Which of 15 crystals that contain tungsten has a formation energy of -0.79 eV/atom, within 0.07 eV/atom, is determined with LDA in VASP, the formation energy being calculated for one candidate at a time. The candidates are listed below together with their mean nearest-neighbour distance, taken from earlier calculations.

\begin{tabular}{lrr}
\hline
candidate & structure & mean nearest-neighbour distance (Å) \\
\hline
TaCo6W & P-6m2 & 2.43 \\
CrGa4Fe2WGe4 & I-42m & 2.48 \\
MnW3 & R-3m & 2.65 \\
Ir2W & Cmcm & 2.68 \\
HfNb2WN4 & P2/m & 2.17 \\
WTeSe & P-6m2 & 2.61 \\
HfVW2N2 & P4mm & 2.12 \\
Hf2TaWO8 & Cmmm & 2.02 \\
NbW5 & Cmmm & 2.72 \\
WSi2 & I4/mmm & 2.58 \\
Ta3NbW4 & Pmmm & 2.75 \\
Ta3WC4 & C2/m & 2.17 \\
Ti3WN4 & P-3m1 & 2.12 \\
RuW7 & Im-3m & 2.70 \\
WMo3N4 & P3m1 & 2.14 \\
\hline
\end{tabular}

The choice is guided by earlier results for crystals that contain tungsten, in which those with a larger mean nearest-neighbour distance mostly have a higher formation energy. The search starts with NbW5, giving -0.05 eV/atom. Since the target has been exceeded, CrGa4Fe2WGe4 is chosen for its smaller mean nearest-neighbour distance of 2.48 Å, and it gives -0.06 eV/atom. As the value is too high, Ta3WC4 is calculated next, its mean nearest-neighbour distance being smaller at 2.17 Å. The result is -0.46 eV/atom. The result exceeds the target, and a candidate with a smaller mean nearest-neighbour distance is therefore chosen, namely Hf2TaWO8 (2.02 Å). It yields -3.17 eV/atom. The last two results, joined by a straight line, suggest a mean nearest-neighbour distance of about 2.15 Å. Among those left, WMo3N4 (2.14 Å) is closest, and it gives -0.79 eV/atom. The target value of -0.79 eV/atom is reached with this crystal, after five runs in total.